We require a crystal, from 12 crystals that contain zirconium, whose band gap is 0.45 eV (tolerance 0.07 eV). Each candidate is calculated in turn with VASP at the HSE06+D3(BJ) level. Relaxed structures from r2SCAN+D3(BJ) served as the starting point for these calculations. Each candidate's mean atomic mass is known in advance, as shown here.

\begin{tabular}{lr}
\hline
candidate & mean atomic mass (u) \\
\hline
ZrTiSe4 (P2/m) & 75.8 \\
Zr2HfS6 (P-31m) & 61.5 \\
ZrSi3S8 (P-3m1) & 36.0 \\
ZrS2 (CdI2 type) & 51.8 \\
ZrTiTe4 (P2/m) & 108.2 \\
ZrHfTi2Te8 (P2/m) & 115.5 \\
ZrTe2 (R-3m) & 115.5 \\
ZrTe3 (P2\_1/m) & 118.5 \\
ZrSn3S8 (Cm) & 58.7 \\
Zr2TeSeS2 (Pm) & 75.5 \\
ZrS2 (P6\_3/mmc) & 51.8 \\
ZrSeS (P3m1) & 67.4 \\
\hline
\end{tabular}

Among crystals that contain zirconium, a higher mean atomic mass has generally gone with a smaller band gap in earlier results, and the search is steered accordingly.

Starting with Zr2HfS6, the band gap comes out at 1.71 eV. Since the value is too high, the search moves to a higher mean atomic mass and takes ZrHfTi2Te8 (115.5 u), which yields 0.00 eV. The last two results, joined by a straight line, point to a mean atomic mass of about 101.3 u. ZrTiTe4, with 108.2 u, is the closest remaining candidate and gives 0.00 eV. This is below the target, so a crystal with a lower mean atomic mass was chosen next: ZrTiSe4, whose mean atomic mass is 75.8 u. It gives 0.42 eV. This crystal fits the target, and the search stops here.